# Finding the strain along [0001] under uniaxial stress that gives TaVC2 (R-3m) a target Fermi velocity

For TaVC2 (R-3m), we look for the strain along [0001] under uniaxial stress that gives a Fermi velocity of 4.78 ×10⁵ m/s within 0.01 ×10⁵ m/s, using PBE calculations in GPAW 26.7.0. Runs are possible only at 0, +0.75, +1.5 and +2.25 %, and the search therefore stays within this set.

We start at 0 % and obtain 4.83 ×10⁵ m/s.

An extreme setting opens the search, and its result exceeds the target. The remaining candidates therefore all lie on one side. The protocol now runs +0.75 % and records 4.81 ×10⁵ m/s.

The value moves toward the target but falls short, so we go further, to +1.5 %, and obtain 4.78 ×10⁵ m/s.

This is close enough to the target of 4.78 ×10⁵ m/s, and the protocol ends after three runs.